Target: a substitution energy of 3.96 eV, with a tolerance of 0.20 eV, from a pool of 11 indium-doped crystals. We calculate candidates one by one with rev-vdW-DF2 in VASP 6.6.1. Here is the change in volume per atom of each candidate, as found in earlier calculations.

```
candidate	crystal structure	defect	change in volume (%)
PtSnSe4	P2/m	In-doped, cell of 24 atoms	-2.02
Pt4Se7S	Pm	In-doped, cell of 24 atoms	3.09
WMoTeS3	P3m1	In-doped, cell of 24 atoms	3.18
WSnTe4	P-6m2	In-doped, cell of 24 atoms	-0.01
TiMoTe2S2	P3m1	In-doped, cell of 24 atoms	2.01
CdH2O2	P-3m1	In-doped, +1% biaxial strain in the (0001) plane, cell of 30 atoms	1.28
HfSnSe2S2	P3m1	In-doped, cell of 24 atoms	-0.09
NbMoSe4	P-6m2	In-doped, cell of 24 atoms	3.68
GeSb2Te2Se2	R3m	In-doped, cell of 28 atoms	0.69
NbSnS4	P3m1	In-doped, cell of 24 atoms	3.45
WMoSe4	P-6m2	In-doped, cell of 24 atoms	3.15
```

In earlier results for indium-doped crystals, the substitution energy was mostly higher where the change in volume per atom was larger. This tells us which candidate to try next. First up is In-doped WSnTe4, which gives 0.00 eV. The result falls short, so we pick In-doped NbMoSe4, whose change in volume per atom is larger at 3.68 %. We get 3.91 eV. That is close enough to 3.96 eV. This crystal is the answer, and the search took two runs.